# A crystal with a given change in volume per atom among tungsten-doped crystals that contain silicon

The aim is to find, among 13 tungsten-doped crystals that contain silicon, one with a change in volume per atom of -1.053 % ± 0.100 %. Candidates are calculated one by one with PBEsol in the unnamed code. The following table gives the distance to the site's neighbours of every candidate. The values come from earlier calculations.

| candidate | crystal structure | defect | mean distance to neighbours (Å) |
|---|---|---|---|
| TiCo2NiSi5 | Imm2 | W-doped, cell of 36 atoms | 2.575 |
| SiN2 | Pa-3 | W-doped, cell of 48 atoms | 2.034 |
| NbSi2 | P6_422 | W-doped, cell of 27 atoms | 2.671 |
| CdSiP2 | I-42d | W-doped, cell of 32 atoms | 2.339 |
| HfNi2Si2 | I4/mmm | W-doped, cell of 45 atoms | 2.924 |
| BaSi2 | CdI2 type | W-doped, cell of 27 atoms | 2.720 |
| Ti2MoSi6 | C222 | W-doped, cell of 36 atoms | 2.647 |
| TiSi | Cmmm | W-doped, cell of 32 atoms | 2.722 |
| HfTi3Si4 | Pm | W-doped, cell of 32 atoms | 2.619 |
| ZrSiO4 | I4_1/amd | W-doped, cell of 48 atoms | 2.164 |
| HfSiO4 | I4_1/amd | W-doped, cell of 48 atoms | 1.862 |
| Si2N2O | Cmc2_1 | W-doped, cell of 60 atoms | 1.938 |
| Ti2MoSi2 | P4/mbm | W-doped, cell of 30 atoms | 2.555 |

Among tungsten-doped crystals that contain silicon, earlier results link a larger distance to the site's neighbours to a smaller change in volume per atom in most cases. We use this to choose.

The first candidate is W-doped ZrSiO4. Its change in volume per atom comes out at -0.547 %. The value is above the target, so we pick a larger distance to the site's neighbours. W-doped CdSiP2 has 2.339 Å and gives -1.113 %. This crystal matches the target. No further candidates are needed.